This section follows a search for the pressure that gives Sr2TiSnO6 (Fm-3m) a change in volume per atom of -1.6 %, within 0.1 %, the change in volume per atom being calculated with vdW-DF-C09 in SIESTA 5.4.2. It should be kept in mind that the available settings are restricted to 1.5, 3, 4.5 and 6 GPa, and no calculation can be performed between or beyond them.

A first calculation at 6 GPa yields -3.2 %. Since the first run used a boundary setting and fell short of the target, there was no choice about the direction in which to proceed. The following run, with 4.5 GPa, gave -2.4 %. A straight line through the last two runs reaches the target at about 3.0 GPa. The nearest available setting is 3 GPa, which gives -1.6 %. The result falls within the tolerance of the target, and the search is complete after three runs.